### Finding the strain along [111] under uniaxial stress that gives BeTe (zinc blende) a target phonon-limited electron mobility at 300 K across the stress

At which strain along [111] under uniaxial stress does the phonon-limited electron mobility at 300 K across the stress of BeTe (zinc blende) come to 414.7 cm²/(V s), within 6.0 cm²/(V s)? Calculations with PBEsol in Quantum ESPRESSO answer this. For the mobility, the bands were fitted to HSE06 in VASP, and the electron–phonon couplings come from a GGA in Quantum ESPRESSO. Results are available for -2, -1, 0, +1 and +2 %, and nowhere in between.

The search opens with a run at 0 %, which gives 457.9 cm²/(V s). The value is above the target. With only one run, the direction is not yet known, so -2 % is tried next and gives 501.2 cm²/(V s). By a linear estimate from the last two runs, the target lies at about +2.0 %. Running at +2 %, the nearest available setting, gives 372.0 cm²/(V s). Drawing a straight line through the last two results puts the target near +0.7 %. The closest setting on offer, +1 %, gives 411.3 cm²/(V s). Since this lies within the tolerance of the target, no further runs are needed.